At which share of Zn replaced by Mg does ZnCN2 (I-42d) have a formation energy of -0.58 eV/atom, within 0.03 eV/atom? We answer this question with r2SCAN calculations in VASP. Our runs are limited to the settings 0, 25, 50, 75 and 100 %.

The first run, at 0 %, gives -0.21 eV/atom.

I start at one end of the range, and the result is too high. This leaves settings on one side only. With 50 %, the value becomes -0.47 eV/atom.

We fit a straight line to the last two runs and find the target at roughly 71 %. Running at 75 %, the nearest available setting, gives -0.60 eV/atom.

The result falls within the tolerance, so no further run is needed.

The following table summarises each run of this search in the order it takes place.

| share replaced (%) | formation energy (eV/atom) |
|---|---|
| 0 | -0.21 |
| 50 | -0.47 |
| 75 | -0.60 |